## Screening of crystals of three elements for a given minimum direct gap

Task: find which of 12 crystals of three elements has a minimum direct gap of 1.020 eV, within 0.100 eV. The minimum direct gap is calculated for one candidate at a time with LDA in Elk. All structures were first relaxed with PBEsol and then used as input.

Candidates and their known mean atomic masses:

```
candidate,structure,mean atomic mass (u)
AlB3N4,P-43m,14.43
MgHF,half-Heusler,14.77
GaAlP2,P-4m2,39.66
RbBr2Cl,P4/mmm,70.18
BaTiO3,P4mm,46.64
BaHF,half-Heusler,52.45
VFeBi,half-Heusler,105.26
LiSbSe2,R-3m,71.66
Zr3TiO8,Pm-3m,37.46
InAlN2,P3m1,42.45
Si3Ge4Sn,P-43m,61.69
CdZnS2,R3m,60.48
```

For crystals of three elements, earlier results link a higher mean atomic mass to a mostly smaller minimum direct gap. The next candidate is chosen on that basis.

Run 1: Zr3TiO8, 1.626 eV. The value exceeds the target. Next is BaHF, which has a higher mean atomic mass (52.45 u). Result: 3.491 eV. The value for BaHF went the wrong way, which shows that mean atomic mass is not all that counts. The search proceeds. Since the result is above target, VFeBi is chosen for its higher mean atomic mass of 105.26 u. It gives 0.982 eV. This crystal meets the target, and no further candidates need to be checked.